## Finding the pressure at which InAg2 (P6_3/mmc) reaches a target density

To answer at which pressure the density of InAg2 (P6_3/mmc) reaches 9.80 g/cm³ within 0.05 g/cm³, runs with PBE in VASP are carried out. Only the settings 0, 2.5, 5 and 10 GPa were available for the runs.

A first run is made at 0 GPa and gives 9.25 g/cm³. It is known that pressure raises the density. With the present value too low, the next run therefore uses 5 GPa, which yields 9.81 g/cm³. The tolerance is satisfied at this point, which concludes the search.